The question here is at which biaxial strain in the (0001) plane the mean nearest-neighbour distance of MoTeS (P3m1) comes within 0.0007 Å of 2.5580 Å. I answered it with rev-vdW-DF2 calculations in Quantum ESPRESSO. Only the settings 0, +0.5, +1 and +1.5 % are open to calculation here.

My first run was at 0 %, and the result is 2.5563 Å. So far the value is too low. Since stretching a crystal usually moves its atoms apart, I moved to +0.5 %, which gives 2.5598 Å. The target of 2.5580 Å lies between the results for 0 % and +0.5 %, two neighbouring settings, but neither result is within the tolerance. The closer of the two is 0 %, with 2.5563 Å. A straight line between the two results reaches 2.5580 Å at about +0.24 %.